The aim of this numerical experiment is to find, among 11 crystals that contain molybdenum, one whose density of states near the Fermi level is 0.71 states/eV per atom within 0.02 states/eV per atom. The density of states near the Fermi level is calculated with r2SCAN in Quantum ESPRESSO, one candidate at a time. Before these calculations, the crystal structures had been relaxed with PBEsol. For every candidate the mean atomic mass is known in advance, and it is given in the table below.

```
candidate          mean atomic mass (u)
ZrHfMoN3 (Imm2)                    67.9
VMoN2 (P-3m1)                      43.7
MoSi4C5 (P3m1)                     26.8
PtMo (WC type)                    145.5
RuMoN2 (P6_3/mmc)                  56.3
Cr3Mo (Cmmm)                       63.0
TaMo2 (I4/mmm)                    124.3
CoW6Mo (P-6m2)                    157.2
HfTiMoN3 (P3m1)                    60.7
MoP2 (C2/m)                        52.6
MoSi2 (I4/mmm)                     50.7
```

In earlier results for crystals that contain molybdenum, those with a higher mean atomic mass have mostly shown a higher density of states near the Fermi level too, and the selection of candidates relies on this.

The first candidate is Cr3Mo, for which the density of states near the Fermi level comes out as 0.64 states/eV per atom. The result is below the target, so we continue with ZrHfMoN3, a candidate with a higher mean atomic mass (67.9 u), and obtain 0.38 states/eV per atom. Contrary to the guiding rule, ZrHfMoN3 moved the result away from the target, indicating that more than the mean atomic mass is involved. We continue with the remaining candidates. To raise the value toward the target, a crystal with a higher mean atomic mass is chosen next: TaMo2, at 124.3 u, which gives 0.39 states/eV per atom. Because the last result is too low, we move to CoW6Mo, whose mean atomic mass of 157.2 u is higher. The calculation yields 1.06 states/eV per atom. The straight line through the last two results hits the target near 140.0 u in mean atomic mass. Of the crystals left, PtMo is nearest, with 145.5 u. It comes out at 0.70 states/eV per atom. This lies within the tolerance around the target of 0.71 states/eV per atom, so this crystal is the one sought, found after five runs.